Search for a wanted band gap among crystals of space group C2/m

Out of 8 crystals of space group C2/m, one with a band gap of 4.07 eV is wanted, within 0.20 eV. The band gap of each candidate is calculated separately, with PBE in ABINIT.

The known mean atomic mass of all candidates is listed below.

| candidate | mean atomic mass (u) |
|---|---|
| Sc2GaN3 | 33.6 |
| NaLi3C2O6 | 13.7 |
| In4Sn | 115.6 |
| Sc2Si2O7 | 23.5 |
| Hf5CN4 | 96.0 |
| Sc6InN7 | 34.5 |
| HfNb3O8 | 48.8 |
| Li2ScAsS4 | 32.7 |

The selection is guided by a trend seen in earlier results for crystals of space group C2/m: a higher mean atomic mass mostly comes with a smaller band gap.

The search begins with Sc6InN7. Its band gap is 0.63 eV. This is too low, so the next candidate has a lower mean atomic mass: NaLi3C2O6, whose mean atomic mass is 13.7 u. It gives 4.03 eV. With this result, the search for a crystal near 4.07 eV is complete.